## A search for a given maximum lasting d-shell moment among crystals that contain silicon

Using w2dynamics with PBEsol+DMFT, candidates from 11 crystals that contain silicon are calculated one by one until the maximum lasting d-shell moment matches 0.39 μB within 0.03 μB. The crystal structures were relaxed beforehand with r2SCAN, a different method from the one used for these values. The DMFT results are for the paramagnetic state at 600 K.

From earlier calculations, the maximum instantaneous d-shell moment is already known for each candidate:

```json
[
  {"candidate": "NbRhSi", "structure": "half-Heusler", "max. instantaneous moment of a d shell (μB)": 1.71},
  {"candidate": "MnSi", "structure": "CsCl type", "max. instantaneous moment of a d shell (μB)": 1.85},
  {"candidate": "Mn5Si2", "structure": "R-3m", "max. instantaneous moment of a d shell (μB)": 2.52},
  {"candidate": "CdCo2Si", "structure": "P4/mmm", "max. instantaneous moment of a d shell (μB)": 1.33},
  {"candidate": "TiTa2Si6", "structure": "C222", "max. instantaneous moment of a d shell (μB)": 1.63},
  {"candidate": "MoSiGe", "structure": "F222", "max. instantaneous moment of a d shell (μB)": 1.71},
  {"candidate": "Fe4SiGe3", "structure": "R3", "max. instantaneous moment of a d shell (μB)": 1.80},
  {"candidate": "TaPdSi", "structure": "P-62m", "max. instantaneous moment of a d shell (μB)": 0.81},
  {"candidate": "Mo2Si", "structure": "P-31m", "max. instantaneous moment of a d shell (μB)": 1.76},
  {"candidate": "TiPtSi", "structure": "half-Heusler", "max. instantaneous moment of a d shell (μB)": 1.57},
  {"candidate": "PdSi", "structure": "Pnma", "max. instantaneous moment of a d shell (μB)": 0.78}
]
```

In earlier results for crystals that contain silicon, crystals with a larger maximum instantaneous d-shell moment mostly show a larger maximum lasting d-shell moment. That is the rule used here to select candidates. The search begins with Mo2Si, whose maximum lasting d-shell moment is 0.07 μB. Since the result is too low, we pick a crystal with a larger maximum instantaneous d-shell moment, namely MnSi (1.85 μB), and get 0.38 μB. This crystal matches the target of 0.39 μB within the tolerance, so it is the one we were looking for.